# Pressure as a control on the density of Cd4TeSeS2 (Pm)

We ask at which pressure the density of Cd4TeSeS2 (Pm) reaches 5.55 g/cm³, within 0.01 g/cm³, and answer this with calculations using PET-OMAD-S in UPET 0.3.1. Only the settings 0, 0.5, 1, 1.5 and 2 GPa enter the calculations, so the answer must come from among them.

At 0 GPa, the first calculation yields 5.38 g/cm³. The search now has a value that is too low. Because pressure raises the density, it turns to 0.5 GPa, and this run produces 5.43 g/cm³. A straight line through the last two runs reaches the target at about 1.70 GPa. The nearest available setting is 1.5 GPa, and it gives 5.53 g/cm³. The direction is right, but the step falls short. At 2 GPa, further along, we obtain 5.58 g/cm³. The neighbouring settings 1.5 GPa and 2 GPa give results on either side of 5.55 g/cm³, but neither falls within the tolerance. The closer of the two is 1.5 GPa, with 5.53 g/cm³. A straight line between the two results reaches the target at about 1.70 GPa.

All of these runs appear in the following table, in the order in which they were carried out.

```
pressure (GPa)  density (g/cm³)
0                          5.38
0.5                        5.43
1.5                        5.53
2                          5.58
```